Adjusting the biaxial strain in the (001) plane to obtain a given density in YAgTeS (Pmm2)

This section describes how I searched for the biaxial strain in the (001) plane at which the density of YAgTeS (Pmm2) equals 5.656 g/cm³ within 0.010 g/cm³, with calculations at the r2SCAN level in VASP. Only -2, -1, 0, +1 and +2 % can be used as settings.

Starting at -2 %, I obtain 5.827 g/cm³. I found the value to be too high. As stretching a crystal usually lowers its density, the next setting to try was -1 %, and it gave 5.771 g/cm³. Drawing a straight line through the two most recent results puts the target at roughly +1.1 %. The nearest setting I can use is +1 %. It gives 5.654 g/cm³. This falls within the tolerance, which ends the search after three runs.

The table below lists all runs described above, in the order in which I carried them out.

```
strain (%)  density (g/cm³)
-2                    5.827
-1                    5.771
1                     5.654
```